The task is to find the biaxial strain in the (100) plane at which Si5GeN8 (I-4) has a maximum zone-centre phonon frequency without LO shift of 929 cm⁻¹, to within 3 cm⁻¹. The calculations use PBEsol in the unnamed plane-wave code. Only the settings 0, +1.5, +3 and +4.5 % are available for runs.

At 0 %, the first calculation yields 935 cm⁻¹. The first result, taken at an end of the range, was too high. This leaves only one direction open. Running with +1.5 % gives 919 cm⁻¹. The settings 0 % and +1.5 % are neighbours, and the target of 929 cm⁻¹ lies between their results. Neither result is within the tolerance. The closest is 0 %, with 935 cm⁻¹. A straight line between the two results reaches the target at about +0.6 %.